At which pressure does the shortest interatomic distance of WSi2 (I4/mmm) reach 2.553 Å, to within 0.003 Å? Calculations with r2SCAN in the unnamed plane-wave code are used to find out. Calculations can be run only at the following settings: -2, -1, 0, 1.8, 4.2, 9, 18, 30, 45 and 60 GPa.

The search starts at 18 GPa. The result there is 2.548 Å.
The value so far is too low. Since pressure usually brings the atoms closer together, the next setting to try is 0 GPa, which gives 2.578 Å.
As the target lies between the results for 0 GPa and 18 GPa, a run at 4.2 GPa, between them, comes next. It gives 2.570 Å.
From the last two runs, a linear estimate places the target near 13.1 GPa. The run at 9 GPa, the nearest available, yields 2.562 Å.
The target of 2.553 Å lies between the results for 9 GPa and 18 GPa, which are neighbouring settings, yet neither result falls within the tolerance. The closer of the two is 18 GPa, with 2.548 Å. A straight line between the two results reaches the target at about 14.8 GPa.